# Screening crystals that contain silicon for a specified density

Of 15 crystals that contain silicon, which reaches a density of 8.785 g/cm³, within 0.500 g/cm³? Calculations with PBEsol in VASP 6.6.1 answer this, one candidate at a time.

Each candidate is listed with its known mean atomic mass:

| candidate | structure | mean atomic mass (u) |
|---|---|---|
| TiPt6Si2 | P-6 | 142 |
| SiO2 | P2_1 | 20 |
| WMoSi3Ge | P4mm | 73 |
| Si7SnC8 | P3m1 | 26 |
| Zn2SiSnO6 | P2_1/c | 37 |
| Ru2SiPb | P2_1 | 109 |
| Zr2Si2GeSnN8 | Pm | 39 |
| Si2Ge2Sn | R3m | 64 |
| Co3NiRuSi10 | Imm2 | 41 |
| La3Ag3Si2Ge | P-6 | 97 |
| CoPtW8Si2 | P422 | 148 |
| LaIr3SiGe | P6_3/mmc | 136 |
| W2Mo2Si5Ge3 | Amm2 | 76 |
| ZrTi2VSi4 | Cmmm | 44 |
| TiTaSi4 | C2/m | 57 |

Among crystals that contain silicon, those with a higher mean atomic mass have mostly had a higher density in earlier results, and the search uses this.

For LaIr3SiGe, the first candidate, the density is 13.287 g/cm³. The value lies above the target, so Ru2SiPb is chosen for its lower mean atomic mass, 109 u. It yields 11.394 g/cm³. The last two results, joined by a straight line, suggest a mean atomic mass of about 72 u. The nearest candidate still available is WMoSi3Ge at 73 u. It gives 8.809 g/cm³. The result is within the tolerance. This crystal is the one sought, found after three runs.